# Biaxial strain in the (001) plane required for a target strain normal to the plane in Ag3As (Pmm2)

The question is which biaxial strain in the (001) plane brings the strain normal to the plane of Ag3As (Pmm2) to -2.374 %, with a tolerance of 0.300 %. It is answered with PBEsol calculations in GPAW. Results can be obtained for -2, -1, +1 and +2 %, and for no setting in between or beyond.

The search begins at -1 %, which gives 1.439 %. The next run uses +1 % and gives -1.264 %. It was chosen because the value so far is too high and a crystal that is stretched in a plane usually gets thinner across it. A straight line through the last two runs reaches the target at about +1.8 %. The nearest available setting is +2 %, which gives -2.534 %. This meets the target within the tolerance. The search ends after three runs.